Among 13 films that contain cadmium, I looked for one with a surface energy of 0.245 J/m², give or take 0.030 J/m². Each candidate was calculated separately with SevenNet-l3i5 in SevenNet. For each candidate, the mean nearest-neighbour distance is already available from earlier calculations:

```
candidate,crystal structure,film,mean nearest-neighbour distance (Å)
CdTe(10-10),wurtzite,4.0 Å,2.8141
Cd2PCl(11-20),R3m,6.5 Å,2.4808
CdS(10-10),wurtzite,14.3 Å,2.5251
Cd4Se3S(010),Cm,4.3 Å,2.5438
ScInCdO4(11-20),R3m,5.2 Å,2.0679
Zn2CdSe2S(11-20),P3m1,8.1 Å,2.4099
Ca3CdO4(110),P4/mmm,7.1 Å,2.3712
CdPtPb(100),P4/nmm,11.8 Å,2.8037
MnCdS2(100),Pmn2_1,8.2 Å,2.3977
Cd2SeS(11-20),R-3m,4.0 Å,2.5340
Zn2CdO3(100),Cmc2_1,5.1 Å,1.9553
CdGeN2(11-20),R3m,10.0 Å,1.9318
Zn2Cd2Te3Se(11-20),R3m,11.1 Å,2.6494
```

Looking at earlier results for films that contain cadmium, those with a larger mean nearest-neighbour distance tend to have a lower surface energy. I used that to pick candidates.

The first calculation is for ScInCdO4(11-20). It gives 0.974 J/m². That's above the target. Next is CdTe(10-10), whose mean nearest-neighbour distance is larger at 2.8141 Å, and it gives 0.141 J/m². From the last two results, a linear estimate gives a mean nearest-neighbour distance of about 2.7209 Å. Of the remaining crystals, Zn2Cd2Te3Se(11-20) is nearest with 2.6494 Å. Its result is 0.203 J/m². A straight-line fit to the last two points suggests a mean nearest-neighbour distance of about 2.5378 Å. That makes Cd2SeS(11-20) (2.5340 Å) the best remaining pick, and it comes out at 0.274 J/m². This one meets the target of 0.245 J/m², so the search ends here after four runs.